Which number of layers gives HfSe2 (CdI2 type) the wanted electron affinity

To find the number of layers that gives HfSe2 (CdI2 type) an electron affinity of 5.372 eV within 0.006 eV, I ran LDA calculations in Quantum ESPRESSO. The geometries come from a prior relaxation with PBE+D3(BJ). The available settings for runs are 1, 2, 3 and 4 layers, and no others.

I started at 2 layers, which gives 5.311 eV. Too low. One point does not tell which way to move, so the next run is at 4 layers and gives 5.369 eV. This meets the target of 5.372 eV within the tolerance, and the search stops after two runs.